Which of 13 crystals that contain lead has a volume per atom of 11.07 Å³, within 0.80 Å³? Candidates are calculated one after another with r2SCAN, run in VASP. Known in advance for all candidates is the mean atomic mass, given in the following table.

| candidate | structure | mean atomic mass (u) |
|---|---|---|
| Ge3PbTe4 | Cm | 116.94 |
| Pb5Te2S3 | I4/mmm | 138.74 |
| K2PbBi3 | R-3m | 152.06 |
| SnPb5Se6 | C2/m | 135.71 |
| InPbTe2 | P4/mmm | 144.31 |
| Hf2SiPbO8 | Pm | 60.02 |
| SiPbC2 | P6_3mc | 64.83 |
| La2HfPbO6 | R-3 | 75.95 |
| CdPb3Te2Se2 | R-3m | 143.39 |
| ScTaPb2O6 | Fm-3m | 73.63 |
| PbAs2O6 | P-31m | 50.34 |
| ScPb2PO6 | P4/mmm | 58.63 |
| GePbH2O4 | I-42d | 43.23 |

The choice was guided by earlier results for crystals that contain lead: where the mean atomic mass is higher, the volume per atom is mostly larger as well.

1. ScTaPb2O6 is calculated first. Its volume per atom comes out as 13.41 Å³.
2. The value lies above the target. A lower mean atomic mass is therefore sought, and SiPbC2, at 64.83 u, gives 14.27 Å³.
3. The result for SiPbC2 moved away from the target, against the rule of thumb. So the mean atomic mass is not all that counts. The search continues. To bring the result down, PbAs2O6 is calculated next, with a lower mean atomic mass of 50.34 u. It gives 12.73 Å³.
4. The result is too high, so a crystal with a lower mean atomic mass is taken next: GePbH2O4, with 43.23 u. It gives 11.65 Å³.

This crystal matches the target, so the search is stopped. Total: four runs.